From a set of 14 crystals of space group R3m, a crystal with a maximum zone-centre phonon frequency without LO shift of 444 cm⁻¹ (tolerance 20 cm⁻¹) is sought. The calculations are carried out with PBEsol in the unnamed code, for one candidate at a time. The volume per atom of each candidate is known from earlier calculations and is listed below.

| candidate | volume per atom (Å³) |
|---|---|
| AlInAs2 | 25.383 |
| ZrTaNbVC4 | 10.823 |
| ZrAlCN | 10.831 |
| Ga2In5As7 | 26.625 |
| Ga2CO | 12.333 |
| MgInAsSe | 27.423 |
| HfGe2N4 | 11.196 |
| In5SbAsP3 | 27.672 |
| Al4CdAs4Se | 23.711 |
| CsGeI3 | 41.452 |
| Al7Sb3As4 | 25.468 |
| MgZn4Se4S | 22.395 |
| ZrSiC2 | 13.142 |
| Al4GaAs4P | 22.297 |

In earlier results for crystals of space group R3m, those with a larger volume per atom have, for the most part, a lower maximum zone-centre phonon frequency without LO shift. The selection of candidates takes this into account.

CsGeI3 is taken as the starting candidate, and its maximum zone-centre phonon frequency without LO shift is found to be 130 cm⁻¹. Too low. The search turns to In5SbAsP3, whose volume per atom of 27.672 Å³ is smaller, and finds 313 cm⁻¹. This lies below the target. With its smaller volume per atom of 22.395 Å³, MgZn4Se4S is calculated next and gives 333 cm⁻¹. With the value too low, ZrSiC2 is chosen next for its smaller volume per atom of 13.142 Å³. The calculation returns 763 cm⁻¹. Linear estimation from the two latest results points to a volume per atom near 20.006 Å³. The remaining candidate closest to this is Al4GaAs4P (22.297 Å³), for which the result is 435 cm⁻¹. This crystal therefore meets the target of 444 cm⁻¹ within the tolerance and is the one sought.